Aim: to find the pressure at which the volume per atom of Ta5NbRu6 (C2/m) reaches 15.412 Å³, within 0.020 Å³. Method: PBEsol calculations in VASP. The protocol allows calculations at 0, 2, 4 and 6 GPa and at no intermediate or further settings.

An initial run at 0 GPa returns 15.533 Å³. The current result is too high. It is known that pressure lowers the volume per atom, so the search moves to 4 GPa, where the value is 15.308 Å³. The last two runs, joined by a straight line, place the target at about 2.2 GPa. At 2 GPa, the nearest setting available, the result is 15.419 Å³. The result agrees with the target of 15.412 Å³ to within the tolerance, so the search is complete after three runs.